Finding the pressure at which the mean nearest-neighbour distance of W2MoS9 (Cmmm) is 2.3039 Å, within 0.0007 Å, took several PBEsol calculations in CP2K, which I describe below. The settings open to us are 0, 0.5, 1 and 2 GPa, and no other values can be run.

I started at 1 GPa and got 2.3110 Å.

Since the value was too high and pressure usually brings the atoms closer together, the sensible next step was 2 GPa. It gave 2.3039 Å.

Since this lies within the tolerance, the search was complete after two runs.